Screening crystals that contain aluminium for a given effective hole mass

The task is to find, among 13 crystals that contain aluminium, one whose effective hole mass is 1.06 mₑ to within 0.04 mₑ. Each candidate is calculated in turn with PBE+D3(BJ) in SIESTA.

The table below lists the minimum direct gap of each candidate, taken from earlier calculations.

| candidate | structure | minimum direct gap (eV) |
|---|---|---|
| Li3AlH6 | R-3 | 3.96 |
| AlSb | zinc blende | 1.61 |
| GaAlP2 | R3m | 1.91 |
| Al4Te2SeS | P3m1 | 1.31 |
| CaAlF5 | C2/c | 7.12 |
| Al3SbAsP | Cm | 0.85 |
| AlAgSi2N4 | I-4 | 2.78 |
| Al2Ga2SbAs3 | Cm | 0.76 |
| Al2SeS | R3m | 2.50 |
| AlGa4As5 | R3m | 0.58 |
| Al7SbAs2P4 | Cm | 0.73 |
| GaAlP2 | P-4m2 | 1.72 |
| Al2Ga2As3P | Cm | 1.10 |

For crystals that contain aluminium, earlier results give a useful rule: the minimum direct gap and the effective hole mass mostly rise together, so a larger minimum direct gap points to a larger effective hole mass. We let this guide the search.

1. We start with Al2Ga2As3P. Its effective hole mass is 0.23 mₑ.
2. Too low. We therefore choose Al2SeS, with a larger minimum direct gap of 2.50 eV, and obtain 0.49 mₑ.
3. Since we are below the target, we move to a larger minimum direct gap. The candidate is Li3AlH6 (3.96 eV), and it gives 1.04 mₑ.

That is within the tolerance, so this crystal is the one we wanted.